Finding a target minimum direct gap among crystals of space group P3m1

To find a crystal with a minimum direct gap of 1.490 eV, within 0.060 eV, candidates from a set of 10 crystals of space group P3m1 are calculated one by one. The calculations use LDA in SIESTA 5.4.2. The geometries were not relaxed with the method used for the values here, but with PBEsol. The search uses the mean atomic mass of each candidate, already known and given in this table.

```
candidate,mean atomic mass (u)
TiSi4C5,22.03
GaAlSb2,85.06
Mg2TeS,52.07
YScGaN3,40.93
Al2BAs3,48.26
Mg2Zn4Te3S3,65.76
ScGaInN3,45.25
Al5InN6,27.81
AlGa2P3,43.23
AlGaIn4N6,53.34
```

Among crystals of space group P3m1, earlier results suggest that the minimum direct gap mostly falls as the mean atomic mass rises. The search uses this to choose the next candidate.

AlGaIn4N6 is calculated first, with a result of 0.324 eV.

That is below the target. The next candidate therefore has a lower mean atomic mass: TiSi4C5, at 22.03 u, which gives 1.493 eV.

This crystal fits the search, and no further candidates are needed.